Among 10 crystals of space group R3m, we look for a shear modulus of 15.1 GPa. A deviation of up to 1.0 GPa is accepted. Candidates are calculated one by one with LDA, using CP2K 2026.2. From earlier calculations, the mean nearest-neighbour distance of each candidate is known:

| candidate | mean nearest-neighbour distance (Å) |
|---|---|
| ZrTiPTe2 | 2.624 |
| Al2SbAs | 2.495 |
| Si5Ge3Sn2 | 2.412 |
| InBiSb2Te6 | 3.008 |
| Ge4TeSe3 | 2.650 |
| GeSnTeSe | 2.823 |
| AlBSbAs | 2.211 |
| Sc2TeSe2 | 2.697 |
| CrAgTeSe | 2.607 |
| Si7Sn3 | 2.429 |

For crystals of space group R3m, a larger mean nearest-neighbour distance mostly means a lower shear modulus. We use this to choose the next candidate.

First candidate: Sc2TeSe2. Result: 23.8 GPa. Too high. We move to a larger mean nearest-neighbour distance and pick GeSnTeSe, whose mean nearest-neighbour distance is 2.823 Å. This gives 30.7 GPa. The result for GeSnTeSe moved away from the target. This goes against the rule of thumb. So mean nearest-neighbour distance is not all that counts. The search goes on. Since the result is too high, we choose a crystal with a larger mean nearest-neighbour distance. This is InBiSb2Te6, at 3.008 Å. Its result is 15.6 GPa. This is the crystal we wanted. It took three runs.